A target substitution energy among antimony-doped crystals

The question is which of 13 antimony-doped crystals has a substitution energy of 5.33 eV, within 0.20 eV. We calculate the substitution energy one candidate at a time, with PBE in VASP.

The table below gives the change in volume per atom of the candidates, as found in earlier calculations.

| candidate | crystal structure | defect | change in volume (%) |
|---|---|---|---|
| Mg2Ge | antifluorite | Sb-doped, cell of 24 atoms | 2.44 |
| TlAgSe | Pnma | Sb-doped, cell of 24 atoms | 1.45 |
| Mg4Se3S | Pm-3m | Sb-doped, cell of 32 atoms | 2.84 |
| WSi2 | I4/mmm | Sb-doped, cell of 27 atoms | 2.83 |
| Li2Mg3As2S | P4/mmm | Sb-doped, cell of 32 atoms | 2.27 |
| MgZn2O3 | Cmc2_1 | Sb-doped, cell of 24 atoms | 4.45 |
| KBi2 | cubic Laves | Sb-doped, cell of 24 atoms | -0.67 |
| HfCdAu2Sn2 | R3m | Sb-doped, cell of 24 atoms | 0.79 |
| CoNi3Si8 | Pm-3m | Sb-doped, cell of 24 atoms | 4.49 |
| C | diamond | Sb-doped, cell of 54 atoms | 6.18 |
| Mg2ZnCdS4 | I-42m | Sb-doped, +1.2% biaxial strain in the (001) plane, cell of 32 atoms | 3.08 |
| RuSi | P2_13 | Sb-doped, cell of 32 atoms | 2.36 |
| MgZnO2 | P3m1 | Sb-doped, cell of 32 atoms | 3.95 |

In earlier results for antimony-doped crystals, the change in volume per atom and the substitution energy mostly rise together: a larger change in volume per atom tends to come with a higher substitution energy. This informs which candidate we take.

We start with Sb-doped Li2Mg3As2S, which gives 0.57 eV. The result falls short of the target. Next comes Sb-doped MgZn2O3, with a larger change in volume per atom of 4.45 %, and it gives 5.21 eV. This crystal satisfies the requirement, and we can stop after two runs.